**Searching over the biaxial strain in the (0001) plane for a chosen volume per atom of ScGeSbTe4 (R3m)**

Which biaxial strain in the (0001) plane brings the volume per atom of ScGeSbTe4 (R3m) to 29.987 Å³, give or take 0.050 Å³? The calculations below, done with rev-vdW-DF2 in VASP, settle it. Runs were only possible at -1.6, -0.8, 0, +0.8 and +1.6 %, so the answer is limited to those points.

A first run at -0.8 % yields 29.720 Å³.

So far the result is too low, and stretching a crystal usually gives it more volume. That points to 0 %, and running it gave 29.967 Å³.

With that, the target is met within tolerance and no further runs are needed.